### What strain along [001] under uniaxial stress brings LuF3 (ReO3 type) to the wanted volume per atom

Problem: find the strain along [001] under uniaxial stress for which the volume per atom of LuF3 (ReO3 type) is 19.610 Å³, within 0.030 Å³. Method: calculations with PBEsol, carried out in VASP. Calculations can only be carried out at the following settings: -1.2, 0, +1.2 and +2.4 %.

The first run, at 0 %, gives 19.412 Å³. It is known that stretching a crystal usually gives it more volume. Since the value so far is too low, this points the search toward +2.4 %, and that setting gives 19.835 Å³.

A linear estimate based on the last two runs gives about +1.1 %. Running at the nearest setting, +1.2 %, yields 19.625 Å³. Since this value lies within the tolerance, no further run is needed.